Locating the share of Ag replaced by Ni that sets the volume per atom of Al3Ag2 (P-3m1)

Calculations with r2SCAN in the unnamed plane-wave code were used to find the share of Ag replaced by Ni at which Al3Ag2 (P-3m1) has a volume per atom of 15.3 Å³, within 0.2 Å³. Calculations are available only at 0, 25, 50, 75 and 100 %.

We started at 75 % and obtained 14.5 Å³.

Since one run alone gives no direction and the value was too low, a second run followed at 50 %. It yielded 15.4 Å³.

This meets the tolerance. In total, the search required two runs.